This study searches for the pressure that brings the density of TiS2 (I-42d) to 2.751 g/cm³, to within 0.008 g/cm³, using PET-OMat-S+D3(BJ) calculations in UPET. Runs can be performed at 0, 0.5, 1 and 1.5 GPa, and at no settings in between.

At 0 GPa, the first calculation gives a value of 2.648 g/cm³. At this point the result is too low. It is known that pressure raises the density. This points the search toward 0.5 GPa, where the value is 2.709 g/cm³. A linear estimate from the last two results places the target near 0.84 GPa, so the next run is at 1 GPa, the closest available setting. It yields 2.756 g/cm³. The result lies within the tolerance, and the search is complete after three runs.

The runs discussed above are summarized below, listed in the sequence in which they were made.

```
pressure (GPa)  density (g/cm³)
0                         2.648
0.5                       2.709
1                         2.756
```